Share of O replaced by S and the lattice parameter c of Ge2SnO6 (C2)

At which share of O replaced by S does the lattice parameter c of Ge2SnO6 (C2) reach 6.0969 Å, within 0.0600 Å? MACE-MPA-0+D3(BJ) calculations in MACE 0.3.16 answer this. The answer is limited to the computed settings, which are 0, 33.3, 66.7, 83.3 and 100 %.

At 66.7 %, the starting point, the result is 6.6867 Å.
This is too high, and one run does not show which way to go, so a second run is made at 83.3 %. It gives 6.9375 Å.
The last two results, joined by a straight line, point to about 28 %. At 33.3 %, the nearest setting, the result is 6.0597 Å.
The result lies within the tolerance, and the search stops here.